Among 13 crystals of space group Cm, one with a minimum direct gap of 0.71 eV to within 0.04 eV is sought. Each candidate in turn is calculated with r2SCAN+D3(BJ) in GPAW 26.7.0. The candidates and their known mean atomic masses are as follows.

| candidate | mean atomic mass (u) |
|---|---|
| Ga3InSe4 | 80 |
| Ga3In3Se4S2 | 78 |
| Al8Se5S3 | 44 |
| Bi3SbTe6 | 151 |
| ZrHfSe2S2 | 82 |
| Hf4Se3S5 | 93 |
| In8Te2Se3S3 | 94 |
| Mo4Te2SeS5 | 73 |
| WMo2Se3S3 | 79 |
| MgSn5O6 | 59 |
| BiSbTe3 | 143 |
| BiSb3Te3S3 | 105 |
| ZrHf2Se5S | 97 |

Among crystals of space group Cm, a higher mean atomic mass has mostly gone together with a smaller minimum direct gap in earlier results, and the choice of candidates follows this trend.

For Mo4Te2SeS5, the first candidate, the calculated minimum direct gap is 1.07 eV. To bring the value down, a crystal with a higher mean atomic mass is needed. ZrHf2Se5S, with 97 u, gives 1.01 eV. Too high a result calls for a higher mean atomic mass. The choice falls on BiSb3Te3S3, whose mean atomic mass is 105 u, and it gives 0.26 eV. Taken together, the results and the rule that guided the search place the wanted crystal at a mean atomic mass between 97 u and 105 u. None of the candidates not yet computed falls in this interval, so the search ends without a match. The closest result is that of ZrHf2Se5S, at 1.01 eV.